## A survey of crystals of space group C222 for a target formation energy

There are 13 crystals of space group C222 to choose from, and the aim is a formation energy of -3.154 eV/atom, within 0.100 eV/atom. Each candidate's formation energy is computed separately at the r2SCAN level in the unnamed plane-wave code. The table below lists the volume per atom of each candidate, taken from calculations carried out previously.

\begin{tabular}{lr}
\hline
candidate & volume per atom (Å³) \\
\hline
ZrSi4GeO12 & 15.682 \\
AlIn3B2Sb6 & 27.836 \\
Ti2VSi4Ge2 & 14.070 \\
Sn2Te6C & 43.785 \\
ZrSi2O6 & 17.039 \\
In2AuSn2 & 25.052 \\
ZrTaW2Si8 & 14.504 \\
Ti2TaSi4Ge2 & 14.698 \\
Zr3GeO8 & 13.321 \\
Ti2NbSi4Ge2 & 14.758 \\
Zr3HfO8 & 14.268 \\
TaVSi4 & 13.521 \\
In6SbAsP4 & 27.636 \\
\hline
\end{tabular}

The choice is guided by earlier results for crystals of space group C222, in which the formation energy is mostly higher where the volume per atom is larger. The first candidate is TaVSi4, whose formation energy comes out at -0.439 eV/atom. Being too high, the result points towards a smaller volume per atom. The choice falls on Zr3GeO8 (13.321 Å³), which gives -3.163 eV/atom. The result agrees with the target of -3.154 eV/atom to within the tolerance, so this crystal is the one required.